# The Debye temperature of crystals of space group Pm-3m and a search for a target value

There are 12 crystals of space group Pm-3m to choose from. The aim is a Debye temperature of 271.6 K, within 20.0 K. Candidates are calculated one after the other with PBE in the unnamed plane-wave code. The following table lists the mean nearest-neighbour distance of the candidates. Each value is taken from earlier calculations.

| candidate | mean nearest-neighbour distance (Å) |
|---|---|
| La4Bi3Sb | 3.31 |
| Hf4CN3 | 2.29 |
| Sn4As3P | 2.88 |
| Mg3ZnSe4 | 2.74 |
| MgZn3Se4 | 2.70 |
| LaLu3S4 | 2.77 |
| Sc3InN4 | 2.28 |
| Sc3InB | 2.54 |
| Ti3InN4 | 2.19 |
| BaEu3O4 | 2.61 |
| Hf3InN4 | 2.30 |
| Ta4Si3C | 2.50 |

Within crystals of space group Pm-3m, crystals with a larger mean nearest-neighbour distance mostly show a lower Debye temperature. This comes from earlier results. It guides which candidate we try.

The first candidate is Ti3InN4. Its Debye temperature comes out at 714.5 K. This result is too high. A crystal with a larger mean nearest-neighbour distance is tried next. That is LaLu3S4, with a mean nearest-neighbour distance of 2.77 Å. It gives 266.6 K. This crystal meets the target within the tolerance. No further candidates are needed.